Which of 14 crystals that contain potassium has a mean nearest-neighbour distance of 2.0608 Å, within 0.0600 Å? The mean nearest-neighbour distance is calculated with r2SCAN in GPAW 26.7.0, one candidate at a time. The mean atomic mass of each candidate is already known and is listed below:

| candidate | structure | mean atomic mass (u) |
|---|---|---|
| K2Cu2TeSe | P4mm | 68.64 |
| K2LiAs | Cmcm | 40.01 |
| K2SnCl6 | P4/mnc | 45.51 |
| K3BrO | Pm-3m | 42.64 |
| CsKInAgCl6 | F-43m | 60.74 |
| KSnF3 | cubic perovskite | 42.96 |
| K2TeBrF6 | Fm-3m | 39.97 |
| K2PH4N | Pm | 15.90 |
| KAuSe | Cmcm | 105.01 |
| K4ZnSb2 | C222_1 | 66.47 |
| K3ScCl6 | Fm-3m | 37.50 |
| KHF2 | I4/mcm | 19.53 |
| KSnI3 | cubic perovskite | 107.70 |
| KNbO3 | Amm2 | 36.00 |

In earlier results for crystals that contain potassium, crystals with a higher mean atomic mass mostly show a larger mean nearest-neighbour distance. That is the rule used here to select candidates.

The first candidate is K2Cu2TeSe, with a mean nearest-neighbour distance of 2.8637 Å. The result is too high, so the search moves to a lower mean atomic mass. For KHF2, with 19.53 u, the value is 1.5394 Å. The last two results, joined by a straight line, point to a mean atomic mass of about 38.87 u. Of those left, K2TeBrF6 with 39.97 u is nearest. It yields 2.3870 Å. From a linear estimate based on the last two results, the target lies near a mean atomic mass of 32.10 u. We take KNbO3 (36.00 u) and get 2.0505 Å. Since the result lies within the tolerance, the search is over and this crystal is the one sought.